The task is to find the strain along [100] under uniaxial stress at which Si3Ge (Cm) has a uniaxial stress of 2.2 GPa, within 0.2 GPa. Calculations with PBEsol in GPAW 26.7.0 provide the answer. For this task, you pick your runs from -1.5, -0.75, +0.75 and +1.5 % and from nothing else.

The first run, at −1.5 %, gives −2.2 GPa. So far the result is too low. We know that more stretching needs more tensile stress. This tells us which side to search, and the next run uses +0.75 %, which gives 1.1 GPa.

A linear estimate from the last two runs points to about +1.50 %. You take the closest setting, +1.5 %, and get 2.2 GPa. That meets the target within the tolerance. The search ends here, after three runs.

The following table gathers the runs described above, in the order in which they ran.

| strain (%) | uniaxial stress (GPa) |
|---|---|
| −1.5 | −2.2 |
| 0.75 | 1.1 |
| 1.5 | 2.2 |